The question was which strain along [001] under uniaxial stress gave In3Au2Pd2Sn (Amm2) a volume per atom of 19.59 Å³, within 0.01 Å³. It was answered with calculations using PBEsol in SIESTA 5.4.2. Only the settings -1.2, 0, +1.2 and +2.4 % were available for the runs.

Starting at 0 %, the calculated value was 19.50 Å³.

Because stretching a crystal usually gives it more volume, a result that was too low indicated which side to search next. The workflow ran +2.4 % and obtained 19.61 Å³.

The runs at 0 % and +2.4 % enclosed the target. A run at +1.2 %, between them, gave 19.54 Å³.

The search ended without a setting that met the tolerance. The target of 19.59 Å³ lay between the results for the neighbouring settings +1.2 % and +2.4 %, but neither was close enough. The closer of the two was +2.4 %, with 19.61 Å³. A straight line between the two results reached the target at about +2.1 %.